At which biaxial strain in the (001) plane does the volume per atom of FeC5O5 (C2/c) reach 15.74 Å³, within 0.03 Å³? This is determined here through HSE06+D3 calculations in VASP 6.6.1. The admissible settings are limited to -2, -1, 0, +1 and +2 %.

Starting at 0 %, the value obtained is 15.90 Å³. At this stage the result is too high. It is known that stretching a crystal usually gives it more volume. The search therefore moves to -2 %, where the value is 15.57 Å³. A linear estimate from the last two results places the target near -1.0 %. At -1 %, the closest setting available, the value is 15.75 Å³. This lies within the tolerance, and the search ends here.